### Choice of share of As replaced by Sb for a set estimated Vickers hardness of Al5As4P (Imm2)

Which share of As replaced by Sb gives Al5As4P (Imm2) an estimated Vickers hardness of 5.8 GPa? The tolerance is 0.1 GPa. Runs with PET-OMat-S in UPET 0.3.1 settle this. The permitted settings are 25, 50, 75 and 100 %. Runs at other settings are not possible.

At 50 % the result is 5.4 GPa. The value is too low. One run gives no direction. The second run, at 75 %, yields 5.0 GPa.

Drawing a straight line through the last two results gives about 25 %. The closest setting available is 25 %. It yields 5.8 GPa. This value counts as a match for the target of 5.8 GPa. The search ends here.